Our aim is to find the thickness of a film with (11-20) faces at which Li2Mg4CoAu (R-3m) has a work function of 3.45 eV, within 0.01 eV. To this end we carry out a series of WC calculations in SIESTA. Before these calculations were made, the crystal structures had been relaxed with a different method, PBEsol. In answering this, we are restricted to the settings at which a run can be made, namely 4.5, 6.8, 9 and 11.3 Å.

At 4.5 Å, the first calculation gives a value of 3.15 eV. The first run was made at one end of the range of settings, and its value came out too low. Only settings on one side of it are left to try, so we turn next to 6.8 Å, which gives 3.42 eV. The last step went in the right direction but not far enough, so we move further on, to 9 Å. It gives 3.43 eV. We are moving in the right direction but have not gone far enough. Continuing to 11.3 Å, we obtain 3.46 eV. This meets the target of 3.45 eV within the tolerance, which brings the search to an end.